Controlling the mean nearest-neighbour distance of Al2Cu (I4/mcm) with the biaxial strain in the (001) plane

We want to find the biaxial strain in the (001) plane at which the mean nearest-neighbour distance of Al2Cu (I4/mcm) reaches 2.5119 Å, within 0.0010 Å. To answer this, we run PBEsol calculations in the unnamed plane-wave code. The settings open to us are limited to 0, +0.8, +1.6 and +2.4 %, so only these can be considered.

Our starting point is 0 %. There the result is 2.5061 Å. We know that stretching a crystal usually moves its atoms apart. With the current value too low, this points to +0.8 % as the next setting, and the run there gives 2.5122 Å. Since this falls within the tolerance, the search ends after two runs. To hit 2.5119 Å exactly, interpolation between the runs suggests a setting of about +0.761 %.